Target: a maximum zone-centre phonon frequency without LO shift of 357.8 cm⁻¹ ± 20.0 cm⁻¹, sought among 12 crystals of three elements. Each candidate is a separate PBE calculation in CP2K. Previous calculations supply the mean nearest-neighbour distance of each candidate, shown in the table that follows.

| candidate | mean nearest-neighbour distance (Å) |
|---|---|
| CdHgS2 (P-4m2) | 2.58 |
| RuWC2 (P3m1) | 1.99 |
| AlMoN2 (P4/mmm) | 2.10 |
| Pb3SeS2 (P-3m1) | 3.03 |
| ZnSnO3 (R-3) | 2.06 |
| Ga3InSb4 (P3m1) | 2.73 |
| Ca2AuN (Heusler) | 2.95 |
| TiSi3Ge4 (P-43m) | 2.46 |
| WMoN2 (P6_3/mmc) | 2.18 |
| GeTeO4 (Cmmm) | 2.00 |
| Al3SbAs2 (P3m1) | 2.51 |
| SnSiO4 (I-4m2) | 1.85 |

Earlier results for crystals of three elements show that those with a larger mean nearest-neighbour distance mostly have a lower maximum zone-centre phonon frequency without LO shift, and this guided the choice of candidates. AlMoN2 is calculated first and gives 518.0 cm⁻¹. The value is above the target, so TiSi3Ge4 is chosen for its larger mean nearest-neighbour distance of 2.46 Å. Its result is 355.9 cm⁻¹. The search ends with this crystal, whose result is within the tolerance.